Search over biaxial strain in the (0001) plane for a target band gap in SiC (P6_3mc)

Goal: find the biaxial strain in the (0001) plane at which the band gap of SiC (P6_3mc) reaches 1.64 eV, within 0.02 eV. Calculations with PBEsol in VASP 6.6.1 are used to answer this. Only -4.5, -3, -1.5 and 0 % are available as settings for the runs.

Starting point 0 % yields 2.11 eV. With the starting run at the edge of the range and its value too high, all remaining candidates lie on one side. Result for -1.5 %: 1.98 eV. The target should fall at about -5.4 %, going by a straight line through the last two runs. -4.5 % is the nearest available choice and gives 1.63 eV. This meets the tolerance. Search finished.

Every run mentioned above appears in the table below, in run order.

\begin{tabular}{lr}
\hline
strain (\%) & band gap (eV) \\
\hline
0 & 2.11 \\
-1.5 & 1.98 \\
-4.5 & 1.63 \\
\hline
\end{tabular}